For Hg2BiBr (R-3m), we seek the pressure at which the density equals 9.8 g/cm³ within 0.1 g/cm³, using PBE calculations in the unnamed plane-wave code. For reference, the available settings are 0, 2, 4 and 6 GPa, and no others.

The first run, at 0 GPa, gives 9.2 g/cm³. The current value is too low. From physics, pressure raises the density, so the search steps to 2 GPa. This gives 9.7 g/cm³. The result meets the target within the tolerance, which ends the search after two runs.